At what pressure does the mean nearest-neighbour distance of Sr2ZrTiO6 (P4/mmm) come to 2.108 Å, within 0.001 Å? I answered this with PET-OMAD-S calculations in UPET 0.3.1. It should be said that runs could only be carried out at 0, 1.5, 3 and 6 GPa, and no intermediate settings were considered.

The first run, at 0 GPa, gives 2.130 Å. It is known that pressure usually brings the atoms closer together. As the result up to this point was too high, this pointed towards 1.5 GPa, which gave 2.124 Å.

A straight line through the last two runs reaches the target at about 5.5 GPa. The nearest available setting is 6 GPa, which gives 2.108 Å. This lies close enough to the target of 2.108 Å, and the search was therefore stopped after three runs.

A summary of each run, in the sequence in which they were made, is given in the table below.

| pressure (GPa) | mean nearest-neighbour distance (Å) |
|---|---|
| 0 | 2.130 |
| 1.5 | 2.124 |
| 6 | 2.108 |